At which share of In replaced by Al does In2O3 (R-3c) reach a density of 4.5 g/cm³, within 0.2 g/cm³? We determine this by PBE calculations with VASP. No settings other than 0, 25, 50, 75 and 100 % can be used for a run.

At 0 %, the first calculation gives 6.9 g/cm³. The first run used a setting at one end of the available range, and its result came out too high. Only settings on one side are left to try, so the next run uses 50 %. It gives 6.0 g/cm³. Right direction, not far enough. A run at 75 % gives 5.0 g/cm³. Since the last step moved toward the target but fell short, we continue in the same direction to 100 %, which yields 3.9 g/cm³. Since 75 % and 100 % are adjacent settings and their results lie on opposite sides of the target of 4.5 g/cm³, the search cannot go further. Neither is close enough. Of the two, 75 % comes nearer, giving 5.0 g/cm³. Drawing a straight line between the two results, the target would lie at about 86 %.

The following table summarises the runs in the sequence in which they were performed.

| share replaced (%) | density (g/cm³) |
|---|---|
| 0 | 6.9 |
| 50 | 6.0 |
| 75 | 5.0 |
| 100 | 3.9 |